Which of 10 crystals that contain oxygen has a density of 2.278 g/cm³, within 0.300 g/cm³? I calculate the density with PBEsol in VASP, one candidate at a time. The table below lists the mean atomic mass of each candidate, which is already known.

```
candidate                  mean atomic mass (u)
V3PbO8 (Cmmm)                              40.7
HfPbO3 (cubic perovskite)                  86.7
Na2SeO3 (P321)                             28.8
Mg4GeSnSe4O4 (Cm)                          47.7
Li16Nb2P8O (R-3)                           20.8
CdCu3O4 (Pm)                               45.9
ZrSiO4 (Fmmm)                              30.6
HfTiO2 (R-3m)                              64.6
Sr6SnO8 (Fm-3m)                            51.5
NdCuO3 (cubic perovskite)                  51.2
```

In earlier results for crystals that contain oxygen, the density was mostly higher when the mean atomic mass was higher. This guides the search. I start with Mg4GeSnSe4O4, which gives 3.841 g/cm³. Above the target. A crystal with a lower mean atomic mass comes next, V3PbO8 with 40.7 u, giving 6.233 g/cm³. With V3PbO8 the result went the wrong way, which shows that the mean atomic mass is not the only factor. I carry on. Since the value is above the target, the search moves to a lower mean atomic mass. Na2SeO3, at 28.8 u, yields 3.354 g/cm³. Drawing a straight line through the last two points, I expect the target near a mean atomic mass of 24.4 u. I take Li16Nb2P8O, at 20.8 u the nearest one left, and get 2.198 g/cm³. With this crystal the search is complete after four runs.